We run MACE with MACE-MPA-0 on Ni3Sn2Bi2 (Cm) and change the pressure until the lattice parameter b lands on 4.0811 Å, within 0.0050 Å. The settings we can actually compute are 0, 3, 6 and 9 GPa, and that is the full list.

Our first try is at 0 GPa, and it comes out at 4.1830 Å. Right now we are too high. Here the physics helps: pressure usually shortens the lattice parameters. That points us to 6 GPa, which gives 4.1108 Å.

A straight line through the last two runs hits the target at about 8.5 GPa. The nearest setting we can use is 9 GPa, and it gives 4.0795 Å. We are within the tolerance now, so we can stop. In total it takes three runs.